**Tuning the lattice parameter c of MnB2 (P6/mmm) by share of Mn replaced by Ti**

Target: a lattice parameter c of 2.938 Å within 0.010 Å for MnB2 (P6/mmm). Variable: share of Mn replaced by Ti. Calculations: PBE, VASP 6.6.1. Restriction: the setting is limited to 0, 33.3, 66.7 and 100 %.

The first run is at 66.7 % and gives 3.187 Å. The value is too high. One run does not give the direction, so a second run follows at 100 %: 3.226 Å. Wrong direction. Next run on the other side, at 33.3 %: 3.071 Å. The last step went the right way but not far enough, so 0 %, further on, is next. It gives 2.935 Å. That meets the target of 2.938 Å within the tolerance, so no further run is needed.